The question here is which pressure brings the volume per atom of RuMo2Si6 (P-3m1) to 14.331 Å³, with a tolerance of 0.030 Å³. The runs were done with MACE-MPA-0 in MACE 0.3.16. The set of possible settings is limited to 0, 1.5, 3 and 6 GPa.

The search begins with a run at 0 GPa, which gives 14.868 Å³. The value so far is too high. Since pressure lowers the volume per atom, the next run uses 3 GPa, which gives 14.571 Å³. A linear estimate from the last two runs puts the target near 5.4 GPa. We run at 6 GPa, the closest setting available, and get 14.313 Å³. This is within the tolerance, so the search ends here.